Calculations with PBE in VASP were used to locate the biaxial strain in the (0001) plane at which the volume per atom of Cd3Sn3B2C2 (P-6m2) came to 18.20 Å³, within 0.02 Å³. Only the settings -0.8, 0, +0.8 and +1.6 % were available for the calculations.

The search began at 0 %, which gave 18.36 Å³.

It is known that stretching a crystal usually gives it more volume. As the current value was too high, −0.8 % was tried next and yielded 18.21 Å³. The target of 18.20 Å³ was thus met within the tolerance, and no further runs were made.